**Which biaxial strain in the (0001) plane gives GaN (wurtzite) the wanted minimum direct gap**

The goal is to find the biaxial strain in the (0001) plane at which the minimum direct gap of GaN (wurtzite) comes to 2.139 eV, give or take 0.030 eV. The tool for this is r2SCAN, run in VASP. The calculations could be run only at 0, +1.5, +3 and +4.5 %.

At 0 %, the first calculation yields 2.310 eV. The first result, from an end of the range, was too high. All remaining settings lie on one side of it. The next choice is +3 %. That run returns 1.907 eV. A straight line through the last two runs reaches the target at about +1.3 %. The nearest available setting is +1.5 %, which gives 2.123 eV. This meets the target closely enough, and the search ends.